## BN (wurtzite): choosing the pressure to reach a target elastic constant C44

The target is an elastic constant C44 of 341.39 GPa for BN (wurtzite), with a tolerance of 0.50 GPa. We vary the pressure and calculate each setting with PBEsol in Quantum ESPRESSO 7.5. Only the settings 0, 2.5, 5, 7.5 and 10 GPa can be computed, and the search is restricted to these values.

A first run at 0 GPa yields 332.94 GPa. Because the first run already sat at the end of the range and came out too low, every remaining setting lies on one side of it. We therefore continued with 2.5 GPa and obtained 335.82 GPa. Drawing a straight line through the last two results, we expect the target at about 7.3 GPa. The nearest setting we can use is 7.5 GPa, and it gives 341.12 GPa. Since this is within the tolerance, we stop here.